We searched for the biaxial strain in the (001) plane that gave GaAlP2 (P-4m2) a strain normal to the plane of 0.92 %, within 0.10 %. The calculations used GFN1-xTB in tblite 0.8.0. Runs were possible only at -1, -0.5, +0.5 and +1 %.

The search began at −0.5 %, which gave 0.50 %. So far the result was too low. It is known that a crystal that is stretched in a plane usually gets thinner across it. That pointed to −1 % as the next setting. The run gave 0.99 %. That met the tolerance. The search was over after two runs. By interpolation, exactly 0.92 % corresponded to about −0.929 %.